The question is which of 9 crystals of space group Cmm2 has an estimated Vickers hardness of 4.6 GPa, within 0.1 GPa. The estimated Vickers hardness is calculated for one candidate at a time with MACE-MPA-0 in MACE. For each candidate, the bulk modulus has already been calculated. The values are as follows.

| candidate | bulk modulus (GPa) |
|---|---|
| Ga2In2SbP3 | 62.47 |
| AlIn3Sb2P2 | 54.57 |
| AlGa3P2N2 | 89.48 |
| Si5GeSn2 | 69.35 |
| Si5Sn2C | 65.82 |
| Ga2In2AsP3 | 69.56 |
| Al2In2AsP3 | 80.15 |
| AlIn3Sb2As2 | 48.18 |
| Al2In2Sb3As | 48.23 |

In earlier results for crystals of space group Cmm2, the estimated Vickers hardnesses and bulk moduli mostly rise together: a higher bulk modulus goes with a higher estimated Vickers hardness. The search draws on this. For AlIn3Sb2P2, the first candidate, the result is 3.4 GPa. Because the result lies below the target, the choice falls on a crystal with a higher bulk modulus, namely Ga2In2AsP3 (69.56 GPa). The calculated value is 4.9 GPa. A linear estimate through the last two points indicates a bulk modulus of about 66.56 GPa for the target. The remaining candidate nearest to this is Si5Sn2C, at 65.82 GPa, which gives 3.6 GPa. Joining the last two results by a straight line places the target near a bulk modulus of 68.70 GPa. Among the candidates left, Si5GeSn2 (69.35 GPa) is the closest, and its calculation yields 4.6 GPa. This crystal is therefore the one sought, and the search ends here.